The search concerned 12 films that contain tellurium. An ionisation energy of 5.6 eV, with a tolerance of 0.1 eV, was to be found, and the candidates were calculated one at a time at the r2SCAN level with VASP.

Values of mean nearest-neighbour distance from earlier calculations are collected below for all candidates.

| candidate | crystal structure | film | mean nearest-neighbour distance (Å) |
|---|---|---|---|
| Hg2TeSe(11-20) | R3m | 6.9 Å | 2.6798 |
| GaTlTe2(100) | I4/mcm | 4.2 Å | 2.8543 |
| MgCdTe2(11-20) | P3m1 | 9.2 Å | 2.7599 |
| Cd2HgTeS2(11-20) | P3m1 | 6.4 Å | 2.5575 |
| SnPb4Te3S2(11-20) | R-3m | 4.4 Å | 2.8537 |
| HgTe(10-10) | wurtzite | 12.0 Å | 2.7978 |
| SrGeTeO6(11-20) | P312 | 10.2 Å | 1.9270 |
| ZnAlSbTe(11-20) | R3m | 6.5 Å | 2.6208 |
| ZnCd4Te5(11-20) | R3m | 4.5 Å | 2.7084 |
| Rb2TeCl6(111) | Fm-3m | 12.2 Å | 2.7621 |
| PbTe(110) | rock salt | 13.7 Å | 3.0813 |
| Pb2TeS(11-20) | R-3m | 6.5 Å | 2.9289 |

Earlier results for films that contain tellurium show that those with a larger mean nearest-neighbour distance mostly have a lower ionisation energy. This is used to guide the choice of candidates.

The first candidate was ZnAlSbTe(11-20), for which an ionisation energy of 5.3 eV was obtained. A result below the target was obtained, so Cd2HgTeS2(11-20) was selected, having a smaller mean nearest-neighbour distance of 2.5575 Å. The calculation gave 5.7 eV. This crystal meets the tolerance and is recorded as the result of the search, which required two runs.